### Pressure required for a target minimum direct gap in BaSrHfTiO6 (F-43m)

The question considered is which pressure brings the minimum direct gap of BaSrHfTiO6 (F-43m) to 2.557 eV, with a tolerance of 0.010 eV. It is answered by PBEsol calculations in GPAW. Results exist for the settings 0, 5, 10, 15 and 20 GPa only. Intermediate settings were not computed.

A first calculation at 0 GPa gives 2.471 eV. A value that is too low at the outermost setting leaves only one direction open. This was the outcome of the first run, and the search continued with 5 GPa, which gave 2.536 eV. Moving further in the same direction, the next run is made at 15 GPa. It gives 2.642 eV. Between 5 GPa and 15 GPa the result passes the target. The intermediate setting 10 GPa is therefore tried, giving 2.592 eV. Between the adjacent settings 5 GPa and 10 GPa the result passes 2.557 eV, but neither setting gives a value within the tolerance. The best available is 5 GPa, which gives 2.536 eV. Interpolating linearly between the two suggests that the target would be reached near 6.9 GPa.